We want to find the share of Cl replaced by H at which the density of LiCl (rock salt) reaches 1.359 g/cm³, within 0.060 g/cm³. To answer this, we run PBE calculations in Quantum ESPRESSO. The settings open to us are limited to 0, 25, 50, 75 and 100 %, so only these can be considered.

At 0 %, the first calculation yields 2.062 g/cm³. Too high at the first, end-of-range setting. That leaves settings on one side only. The next, 50 %, gives 1.509 g/cm³. A straight line through the last two runs reaches the target at about 64 %. The nearest setting available is 75 %, which gives 1.191 g/cm³. At this point the search stops. The results for 50 % and 75 %, two adjacent settings, enclose the target of 1.359 g/cm³, but neither is within the tolerance, and no setting lies between them. Of the two, 50 % comes closest with 1.509 g/cm³. Interpolating linearly, one would expect the target near 62 %.